## Screening crystals of the Cu3Au type that contain silver by density

The task is to pick from 13 crystals of the Cu3Au type that contain silver the one whose density is 8.0 g/cm³, to within 0.4 g/cm³. Each candidate in turn is calculated with PET-MAD-S 1.6, using UPET. The mean atomic mass is already known for each candidate.

| candidate | mean atomic mass (u) |
|---|---|
| AgAu3 | 174.69 |
| InAg3 | 109.61 |
| AgAs3 | 83.16 |
| AgPt3 | 173.28 |
| Ag3Pd | 107.51 |
| AgPb3 | 182.37 |
| Ag3Au | 130.15 |
| Cu3Ag | 74.63 |
| MgAg3 | 86.98 |
| V3Ag | 65.17 |
| Ag3Sb | 111.34 |
| Al3Ag | 47.20 |
| AgSn3 | 116.00 |

A guide for crystals of the Cu3Au type that contain silver: when the mean atomic mass is higher, the density is mostly higher. Earlier results show this.

1. InAg3 is tried first. Its density is 9.9 g/cm³.
2. The result exceeds the target, so a lower mean atomic mass is needed. MgAg3 has 86.98 u and gives 8.2 g/cm³.

This crystal fits. No further candidate is needed.